Finding a target band gap within crystals of space group I-4

Here I try to find, out of 9 crystals of space group I-4, one whose band gap is 3.2 eV within 0.2 eV. Each candidate is calculated separately with r2SCAN+D4 in VASP. All structures come from an earlier relaxation with PBEsol.

The mean atomic mass of each candidate is already known and is listed below.

\begin{tabular}{lr}
\hline
candidate & mean atomic mass (u) \\
\hline
MgAg2SiS4 & 50 \\
LiCdPS4 & 40 \\
In2HgSe4 & 107 \\
BAsO4 & 25 \\
AlInHgSe4 & 94 \\
BPO4 & 18 \\
BNO4 & 15 \\
Al5As4P & 47 \\
LiBePS4 & 25 \\
\hline
\end{tabular}

I chose candidates with this in mind: among crystals of space group I-4, earlier results show that the band gap is mostly smaller where the mean atomic mass is higher. I start with BPO4, whose band gap comes out at 8.0 eV. That is too high, so I take a crystal with a higher mean atomic mass next: In2HgSe4, with 107 u. It gives 1.0 eV. Too low, so next comes AlInHgSe4 with a lower mean atomic mass of 94 u, giving 1.4 eV. A straight line through the last two results puts the target at a mean atomic mass of about 35 u. Of the remaining candidates, LiCdPS4 comes nearest (40 u), and it gives 3.2 eV. With this result, the search is complete. This is the crystal I was after.